Picking one crystal from crystals of space group I4/mmm that contain copper by its maximum zone-centre phonon frequency without LO shift

The question is which of 12 crystals of space group I4/mmm that contain copper reaches a maximum zone-centre phonon frequency without LO shift of 162.08 cm⁻¹, within 4.00 cm⁻¹. Candidates are calculated one after another using r2SCAN in the unnamed plane-wave code.

Each candidate and its volume per atom, computed earlier:

| candidate | volume per atom (Å³) |
|---|---|
| CuAuSn | 18.09 |
| Cu2PtRh | 13.12 |
| BaCu2As2 | 20.84 |
| Nb2CuRu | 15.22 |
| Ta2CuRu | 15.20 |
| CuPd2 | 13.81 |
| Hf2Cu | 18.53 |
| Cu3Pd | 12.39 |
| InCuPd2 | 15.22 |
| InCuAu2 | 16.97 |
| CaCu2P2 | 15.54 |
| InCuAg2 | 16.88 |

The choice follows earlier results for crystals of space group I4/mmm that contain copper: those with a larger volume per atom mostly have a lower maximum zone-centre phonon frequency without LO shift.

1. Starting with Nb2CuRu: 246.60 cm⁻¹.
2. Since the value is too high, Hf2Cu is tried next for its larger volume per atom of 18.53 Å³. It gives 162.96 cm⁻¹.

This is the crystal sought, and the search ends.